Which pressure gives the wanted band gap for MgO (rock salt)

For MgO (rock salt), I need the pressure that brings the band gap to 4.92 eV, within 0.06 eV. The runs use PBE in Quantum ESPRESSO 7.5. I can only run the calculation at 0, 5, 10 and 20 GPa.

First run, at 0 GPa: 4.51 eV. I started at one end of the available settings and the value was too low. Every remaining setting lies on one side. With 5 GPa the value is 4.81 eV.

Closer, not there yet. I continue to 20 GPa and get 5.60 eV. The results at 5 GPa and 20 GPa bracket the target. At 10 GPa, between them, I get 5.09 eV. I found no setting within the tolerance. Between the neighbours 5 GPa and 10 GPa the result passes 4.92 eV, at about 7.0 GPa if I draw a straight line. The nearer of the two is 5 GPa, with 4.81 eV.

All runs described above are listed below in the order I made them.

```
pressure (GPa)  band gap (eV)
0                        4.51
5                        4.81
20                       5.60
10                       5.09
```